**Matching an effective electron mass specification within crystals that contain lead**

Question: which of 9 crystals that contain lead has an effective electron mass of 0.744 mₑ, within 0.020 mₑ? The effective electron mass is calculated for one candidate at a time with PBEsol+D3 in SIESTA 5.4.2.

Below are the candidates with their minimum direct gap, obtained in earlier calculations.

```
candidate                 minimum direct gap (eV)
KPbF3 (cubic perovskite)                      2.8
Cd2PbS3 (I-4m2)                               1.3
MgPb3I8 (P2/m)                                2.6
ZnPbI4 (P3m1)                                 2.2
Mg3PbF8 (Pm-3m)                               4.9
SiPbCS (R3m)                                  0.5
CaPb2O5 (C2/c)                                0.5
Cs2PbO3 (Cmc2_1)                              1.5
CdPbI4 (P3m1)                                 2.3
```

Among crystals that contain lead, a larger minimum direct gap has mostly gone with a larger effective electron mass in earlier results, and the search uses this as a guide.

Run 1: ZnPbI4, with 0.398 mₑ.

With the result too low, the search moves to Mg3PbF8, whose minimum direct gap is 4.9 eV, a larger value. It yields 0.736 mₑ.

Since this crystal fits, the search stops after two runs.